Which of these 10 crystals of two elements has a density of 5.7 g/cm³, within 0.5 g/cm³? The density is calculated with PET-OMat-S in UPET 0.3.1, one candidate at a time.

For every candidate, the mean atomic mass is known in advance. Here it is:

```
candidate  structure  mean atomic mass (u)
CaS        rock salt                 36.07
AgW2       CdI2 type                158.52
GaSe          I4/mmm                 74.35
TiAl2           Cmmm                 33.94
NiPd            P3m1                 82.56
CoRu7           Amm2                 95.80
SiO2            C2/m                 20.03
Ti2W5           Fmmm                144.99
Al7Cu          P-6m2                 31.55
CaTe       CsCl type                 83.84
```

Among crystals of two elements, a higher mean atomic mass has mostly gone with a higher density in earlier results. That is a useful guide for picking the next candidate.

Starting with AgW2, the calculation gives 16.0 g/cm³.

That is too high, so the next candidate has a lower mean atomic mass: NiPd, with 82.56 u. It gives 10.4 g/cm³.

That is above the target. Next comes CaS, with a lower mean atomic mass of 36.07 u, and it gives 2.6 g/cm³.

Since the result is below the target, a crystal with a higher mean atomic mass comes next. GaSe, at 74.35 u, gives 5.8 g/cm³.

This crystal is within the tolerance, and the search is complete.